The Young's modulus should be 112 GPa, within 8 GPa. Candidates: 13 crystals of space group P-6m2, calculated in turn with MACE-MPA-0 in MACE 0.3.16.

From earlier calculations, the volume per atom of each candidate is known:

```json
[
  {"candidate": "ZrFe6SiGe5", "volume per atom (Å³)": 13.58},
  {"candidate": "Y2ScAlO6", "volume per atom (Å³)": 12.98},
  {"candidate": "Co5Pd3", "volume per atom (Å³)": 12.79},
  {"candidate": "MgAl7", "volume per atom (Å³)": 17.18},
  {"candidate": "ThLuAl6", "volume per atom (Å³)": 20.25},
  {"candidate": "SiGe3", "volume per atom (Å³)": 22.71},
  {"candidate": "Cu6PtRh", "volume per atom (Å³)": 12.79},
  {"candidate": "CoRe6Mo", "volume per atom (Å³)": 14.58},
  {"candidate": "Al2GaInS6", "volume per atom (Å³)": 20.95},
  {"candidate": "Nb4AlCdC2", "volume per atom (Å³)": 15.49},
  {"candidate": "Mg3ZnSe4", "volume per atom (Å³)": 24.73},
  {"candidate": "W2Mo3N5", "volume per atom (Å³)": 9.90},
  {"candidate": "Nb4ZnPbC2", "volume per atom (Å³)": 15.76}
]
```

Earlier results for crystals of space group P-6m2 show that those with a larger volume per atom mostly have a lower Young's modulus. This guides the choice of the next candidate.

The first candidate is Mg3ZnSe4. Its Young's modulus comes out as 50 GPa.

Too low, so a crystal with a smaller volume per atom is next: SiGe3 (volume per atom 22.71 Å³). It gives 112 GPa.

This crystal meets the target within the tolerance. The search stops here.